This search looks for the share of Se replaced by Te that gives TlBiSe2 (R-3m) a lattice parameter b of 4.3605 Å, to within 0.0100 Å. Each run is a PBEsol calculation in VASP 6.6.1. Runs can be made at 0, 25, 50, 75 and 100 % only.

A first calculation at 0 % yields 4.2415 Å. A result that is too low at an extreme setting leaves settings on one side only. The search therefore continued with 25 %. This run gave 4.3049 Å. A straight line through the last two runs reaches the target at about 47 %. The nearest available setting is 50 %. It gives 4.3649 Å. The result lies within the tolerance. No further runs were needed.